## Pressure and the lattice parameter c of BeCdSi2P4 (I-4)

Calculations with PET-OMat-S in UPET are used to determine the pressure at which BeCdSi2P4 (I-4) has a lattice parameter c of 10.50 Å, within 0.03 Å. Calculations are available only at 0, 4, 8, 12 and 16 GPa, so the question can be answered only for these settings.

A first calculation is made at 8 GPa and gives 10.21 Å. As the result is too low and pressure usually shortens the lattice parameters, the search moves to 4 GPa. That run gives 10.34 Å. A straight line through the last two runs reaches the target at about -0.9 GPa. The nearest available setting is 0 GPa, which gives 10.50 Å. This lies within the tolerance, and the search ends.